# Finding the shear strain between [001] and [100] at which Ta4BC (I422) reaches a wanted mean nearest-neighbour distance

Using Quantum ESPRESSO with PBEsol, we search for the shear strain between [001] and [100] at which the mean nearest-neighbour distance of Ta4BC (I422) equals 2.41 Å, allowing 0.01 Å. Runs can be performed at 0, +2.25, +4.5 and +6.75 %, but not at any intermediate setting.

At +6.75 %, the first result is 2.37 Å.

A value that is too low at an end setting leaves only one direction open. Moving that way, we try +4.5 % next and find 2.39 Å.

By a linear estimate the target lies near +2.2 %. The nearest setting we can use is +2.25 %, which gives 2.41 Å.

This lies within the tolerance, which completes the search.